**Picking a crystal by its effective electron mass from crystals of space group P3m1**

Which of 12 crystals of space group P3m1 has an effective electron mass of 0.278 mₑ, within 0.020 mₑ? We calculate the effective electron mass for one candidate at a time, with PBEsol in VASP 6.6.1.

Earlier calculations give the minimum direct gap of each candidate:

\begin{tabular}{lr}
\hline
candidate & minimum direct gap (eV) \\
\hline
GaB2As2P & 1.28 \\
Al3Sb2As & 0.39 \\
MgGeAsN & 0.98 \\
Zn2SnS3 & 0.91 \\
CaZn2Cd3S6 & 1.38 \\
Mg2Zn3BeTe6 & 1.49 \\
Mg2Cd2TeSe3 & 0.89 \\
InBiS2 & 1.65 \\
MgZn3Te2Se2 & 0.40 \\
BeHgS2 & 0.76 \\
SrMg2AsP & 1.85 \\
MgZnPbS3 & 1.54 \\
\hline
\end{tabular}

In earlier results for crystals of space group P3m1, the effective electron mass mostly rises with the minimum direct gap, so a larger minimum direct gap points to a larger effective electron mass. This guides our choice.

Candidate one is CaZn2Cd3S6, and its effective electron mass is 0.170 mₑ. Too low. We pick a crystal with a larger minimum direct gap, InBiS2 (1.65 eV), and get 0.965 mₑ. Draw a straight line through the last two results: it reaches the target at a minimum direct gap of about 1.42 eV. Among those left, Mg2Zn3BeTe6 with 1.49 eV is nearest. Its result is 0.122 mₑ. From the last two results, a linear estimate gives a minimum direct gap of about 1.52 eV. We take MgZnPbS3, the nearest remaining crystal at 1.54 eV, and get 0.278 mₑ. This is the crystal we were looking for.